### Search for the biaxial strain in the (111) plane that gives Fe (bcc) the wanted Fermi velocity

At which biaxial strain in the (111) plane does the Fermi velocity of Fe (bcc) reach 4.038 ×10⁵ m/s, within 0.001 ×10⁵ m/s? This was determined with PBEsol calculations in VASP. Runs are restricted to 0, +1.5, +3 and +4.5 %.

The first run, at 0 %, gives 4.168 ×10⁵ m/s. Here the opening run sat at a limit of the range and came out too high. The search therefore turns to the remaining side, where +1.5 % gives 4.076 ×10⁵ m/s.

The last step went in the right direction but not far enough, so the next run is at +4.5 %, which gives 4.035 ×10⁵ m/s. Somewhere between +1.5 % and +4.5 % the target must be reached, and a run at +3 % gives 4.038 ×10⁵ m/s. At +3 %, the value of 4.038 ×10⁵ m/s agrees with 4.038 ×10⁵ m/s within the tolerance.

In the table that follows, each run mentioned above appears in the order in which it was performed.

| strain (%) | mean Fermi velocity (×10⁵ m/s) |
|---|---|
| 0 | 4.168 |
| 1.5 | 4.076 |
| 4.5 | 4.035 |
| 3 | 4.038 |